Runs with PBEsol in GPAW are used to pin down the biaxial strain in the (001) plane at which the density of CaZnAg (C2/m) equals 5.54 g/cm³, to within 0.01 g/cm³. Worth bearing in mind that runs are limited to -1.5, -0.75, 0, +0.75 and +1.5 %.

First run at 0 %: 5.58 g/cm³. Current result too high. Physically, stretching a crystal usually lowers its density. That points towards +1.5 %, which returns 5.50 g/cm³. The last two runs, joined by a straight line, point to roughly +0.75 %. Running at +0.75 %, the nearest available, gives 5.54 g/cm³. Inside the tolerance, so no further runs are needed. Three runs in all.

Full list of runs, earliest at the top:

```
strain (%)  density (g/cm³)
0                      5.58
1.5                    5.50
0.75                   5.54
```